r2SCAN calculations in the unnamed plane-wave code are used to find, among 10 point defects in crystals that contain indium, one with a substitution energy of 0.39 eV. A result within 0.05 eV counts as a match. Candidates are calculated one by one.

Earlier calculations provide these values of the distance to the site's neighbours:

```json
[
  {"candidate": "InBi2SbTe4S2", "crystal structure": "–", "defect": "Pb-doped, sheet, cell of 20 atoms", "mean distance to neighbours (Å)": 3.1134},
  {"candidate": "GaInBiAs", "crystal structure": "R3m", "defect": "Pb-doped, cell of 28 atoms", "mean distance to neighbours (Å)": 2.8811},
  {"candidate": "ScInSe2", "crystal structure": "R3m", "defect": "As-doped, cell of 52 atoms", "mean distance to neighbours (Å)": 2.7837},
  {"candidate": "InPt7", "crystal structure": "Fm-3m", "defect": "Pb-doped, cell of 32 atoms", "mean distance to neighbours (Å)": 2.8560},
  {"candidate": "InTe", "crystal structure": "–", "defect": "Sb-doped, sheet, cell of 36 atoms", "mean distance to neighbours (Å)": 2.7929},
  {"candidate": "YSc4InN6", "crystal structure": "Cm", "defect": "Sn-doped, cell of 24 atoms", "mean distance to neighbours (Å)": 2.2698},
  {"candidate": "Y3InN4", "crystal structure": "I4/mmm", "defect": "Sn-doped, cell of 32 atoms", "mean distance to neighbours (Å)": 2.4135},
  {"candidate": "InAs", "crystal structure": "rock salt", "defect": "Te-doped, cell of 32 atoms", "mean distance to neighbours (Å)": 2.9834},
  {"candidate": "Sc3Zn2InO8", "crystal structure": "Cm", "defect": "Zr-doped, cell of 28 atoms", "mean distance to neighbours (Å)": 2.0295},
  {"candidate": "In5AgSe4S4", "crystal structure": "P-42m", "defect": "P-doped, cell of 28 atoms", "mean distance to neighbours (Å)": 2.4633}
]
```

Within point defects in crystals that contain indium, the substitution energy is mostly lower where the distance to the site's neighbours is larger. Earlier results show this trend. It guides which candidate comes next.

1. Pb-doped InPt7 is calculated first. It gives 1.38 eV.
2. The result is above the target. The next candidate should have a larger distance to the site's neighbours. Pb-doped InBi2SbTe4S2, at 3.1134 Å, gives 0.36 eV.

Pb-doped InBi2SbTe4S2 gives 0.36 eV, which matches 0.39 eV within the tolerance. The search used two runs.